Among 12 crystals of space group Pmm2, one is sought whose Young's modulus lies within 8.00 GPa of 111.98 GPa. Each candidate is calculated in turn with PET-OMat-S in UPET.

The volume per atom of each candidate is known from earlier calculations and is listed below.

```json
[
  {"candidate": "Nb4Zn3Ga6Si3", "volume per atom (Å³)": 15.54},
  {"candidate": "Cr3Ga2W3", "volume per atom (Å³)": 14.11},
  {"candidate": "ZrVSiGe", "volume per atom (Å³)": 16.48},
  {"candidate": "MnNiPd2", "volume per atom (Å³)": 13.93},
  {"candidate": "MnFeCoNi5", "volume per atom (Å³)": 11.13},
  {"candidate": "Si2GeSn", "volume per atom (Å³)": 24.70},
  {"candidate": "CoCuRu2", "volume per atom (Å³)": 12.70},
  {"candidate": "TaCrMo2P4", "volume per atom (Å³)": 14.32},
  {"candidate": "Cu4Ag3Pt", "volume per atom (Å³)": 14.55},
  {"candidate": "Al2In2AsP3", "volume per atom (Å³)": 24.11},
  {"candidate": "HfCrN2", "volume per atom (Å³)": 9.99},
  {"candidate": "TiAlCu6", "volume per atom (Å³)": 12.62}
]
```

Earlier results for crystals of space group Pmm2 show that those with a larger volume per atom mostly have a lower Young's modulus. This guides the choice of candidates. The search starts with CoCuRu2, which gives 246.59 GPa. This is too high, so a crystal with a larger volume per atom is taken next: Nb4Zn3Ga6Si3, with 15.54 Å³. It gives 180.94 GPa. Too high. Moving to a larger volume per atom, the search takes ZrVSiGe, whose volume per atom is 16.48 Å³, and obtains 128.24 GPa. Since the value lies above the target, Al2In2AsP3 is chosen for its larger volume per atom of 24.11 Å³. Its result is 91.98 GPa. No crystal was found to meet the target of 111.98 GPa. According to the rule governing the search and the values obtained so far, the required volume per atom lies between 16.48 Å³ and 24.11 Å³, and none of the untried candidates lies within that span. Closest recorded value: 128.24 GPa, for ZrVSiGe.